# Tuning the lattice parameter c of Hf2GeSnO8 (Immm) through the pressure

At what pressure does the lattice parameter c of Hf2GeSnO8 (Immm) reach 6.65 Å, within 0.01 Å? Calculations with MACE-MPA-0 in MACE answer the question. Runs were possible at a fixed set of values, namely 0, 2.5, 5, 7.5 and 10 GPa.

At 0 GPa, the first calculation yields 6.77 Å. The value stands too high at this point. Because pressure usually shortens the lattice parameters, the right move is clear. The search goes to 2.5 GPa. There it finds 6.74 Å.

Following a straight line through the last two points leads to about 10.0 GPa. The nearest setting on offer is 10 GPa, and it yields 6.64 Å. The value falls within the tolerance. With three runs, the search is complete.